## Worked exercise: setting the mean nearest-neighbour distance of Si2Sn (I-4m2) through the biaxial strain in the (001) plane

The exercise asked at which biaxial strain in the (001) plane the mean nearest-neighbour distance of Si2Sn (I-4m2) reached 2.4787 Å, within 0.0010 Å. Calculations with PET-OMAD-S in UPET were used to answer it. The available settings were -2.25, -1.5, -0.75 and 0 %, and no calculations were made between or beyond them.

The search started with a run at −1.5 %, which gave 2.4720 Å. The result so far was too low. Since stretching a crystal usually moves its atoms apart, the next run used 0 %, which gave 2.4848 Å.

The linear estimate from the last two runs was about −0.71 %. The closest setting available was −0.75 %, and it gave 2.4783 Å. This fell within the tolerance, so the search was complete after three runs.